Ta2Nb3C2N3 (Amm2) and biaxial strain in the (001) plane: a step-by-step search for a wanted volume per atom

Here we search for the biaxial strain in the (001) plane that brings the volume per atom of Ta2Nb3C2N3 (Amm2) to 11.301 Å³, to within 0.030 Å³. Each trial is a calculation with r2SCAN in VASP 6.6.1. Only 0, +1.2, +2.4 and +3.6 % are available as settings for the runs, and any answer must be chosen from among them.

A first run at 0 % gives us 11.096 Å³. Because the current value is too low, we need to push it the other way. Here a basic physical fact helps: stretching a crystal usually gives it more volume. Following it, we choose +1.2 % and obtain 11.285 Å³. That result is close enough to the target, 11.301 Å³, and the search ends after two runs.